Here the task is to find, among 12 crystals of four elements, a crystal whose formation energy is -0.617 eV/atom, with a tolerance of 0.070 eV/atom. Each candidate is calculated separately with PBEsol, running VASP 6.6.1.

Here is the volume per atom of each candidate, as found in earlier calculations.

| candidate | volume per atom (Å³) |
|---|---|
| Co2Ni2AsP3 (Pmm2) | 12.26 |
| Pd3W3Si2Ge (P-6) | 14.42 |
| LaScAl2O6 (Imm2) | 10.21 |
| Zn2CdHgS4 (Cm) | 22.06 |
| In8SbAs4P3 (R3m) | 27.91 |
| Si3Ge2SnC2 (Cm) | 15.90 |
| TlCuSn2P4 (I-4) | 23.45 |
| Sr2Ag2TeC (P-6m2) | 23.91 |
| TaVBe2C2 (P-6m2) | 8.50 |
| YGaCu2O4 (Imm2) | 13.03 |
| ZrVNiSi2 (I-4m2) | 14.47 |
| CdFeSeS (Cm) | 22.72 |

Within crystals of four elements, earlier results point to a trend: the volume per atom and the formation energy mostly increase together. I choose the next candidate with this in mind. To begin, I calculate In8SbAs4P3 and obtain a formation energy of -0.160 eV/atom. The result is too high. The next candidate should have a smaller volume per atom, so I take Sr2Ag2TeC, with 23.91 Å³, and obtain 0.031 eV/atom. The result for Sr2Ag2TeC moved away from the target, against the rule of thumb, so the volume per atom is not all that matters. I carry on with the search. Since the value lies above the target, I choose a crystal with a smaller volume per atom. This is Zn2CdHgS4 (22.06 Å³), which gives -0.572 eV/atom. This is close enough to the target of -0.617 eV/atom, so I stop here with this crystal after three runs.